This section looks for a crystal among 10 films that contain potassium whose ionisation energy is 6.312 eV, give or take 0.100 eV. Candidates are calculated one by one with PBE in GPAW.

Each candidate's band gap has been calculated before, and the values are gathered here.

| candidate | crystal structure | film | band gap (eV) |
|---|---|---|---|
| CsKY2F8(11-20) | – | 8 Å, Cs at the surface | 6.35 |
| KClO3(100) | Pnma | 20.7 Å | 5.34 |
| K2O(0001) | P-3 | 4.5 Å | 0.42 |
| Rb2KCrF6(110) | Fm-3m | 9.5 Å | 1.96 |
| K2BrCl(11-20) | R-3m | 6.9 Å | 3.77 |
| K2Si2Pb2O7(10-10) | P-3 | 14.9 Å | 3.10 |
| Cs3RbK2Au6Se6(010) | – | 11 Å, K at the surface | 1.51 |
| K2PdCl6(111) | Fm-3m | 17.2 Å | 1.25 |
| KAlF4(100) | I-4m2 | 14.6 Å | 6.17 |
| K3Na2Cl5(110) | – | 11 Å, Na at the surface | 3.91 |

Earlier work on films that contain potassium suggests a helpful rule for them: where the band gap is larger, the ionisation energy is mostly higher as well. This guides the choice.

1. The first candidate is Rb2KCrF6(110), with an ionisation energy of 4.136 eV.
2. That is too low, so we turn to a crystal with a larger band gap: K2BrCl(11-20), whose band gap is 3.77 eV. It gives 5.491 eV.
3. From a linear estimate based on the last two results, the target lies at a band gap of about 4.87 eV. Among those left, KClO3(100) is nearest (5.34 eV) and gives 6.511 eV.
4. That is too high, so we turn to a crystal with a smaller band gap: K3Na2Cl5(110), whose band gap is 3.91 eV. It gives 6.320 eV.

That settles it: this is the crystal the search set out to find.